For In2Co3Pd3Bi2 (Pmm2), the biaxial strain in the (010) plane required to bring the volume per atom to 18.53 Å³, within 0.05 Å³, was established by a series of PET-OMat-S calculations with UPET. No runs are possible at settings other than -1, 0, +1 and +2 %.

A value of 18.69 Å³ resulted from the initial run at 0 %. The value obtained so far was too high. Since stretching a crystal usually gives it more volume, the search moved to -1 %, which gave 18.44 Å³. The search ends without a suitable setting. The target of 18.53 Å³ lies between the results for the neighbouring settings -1 % and 0 %, but neither of them is within the tolerance. The closest result, 18.44 Å³, is obtained with -1 %. Linear interpolation between the two results places the target at approximately -0.6 %.